# A wanted lattice parameter c for W7Mo (P-4m2), reached by changing the share of W replaced by Zr

Search over share of W replaced by Zr for W7Mo (P-4m2). Target lattice parameter c: 5.0223 Å within 0.0020 Å. Each run is a PET-OMAD-S calculation in UPET 0.3.1. Calculations can be done for 0, 3.57, 7.14 and 14.29 % and for no other settings.

The search starts at 14.29 %, which gives 5.0415 Å. Run one was at an extreme setting. The value was above the target. Only one direction is left to search. 7.14 % was tried next. Result: 5.0226 Å. This lies within the tolerance. The search ends.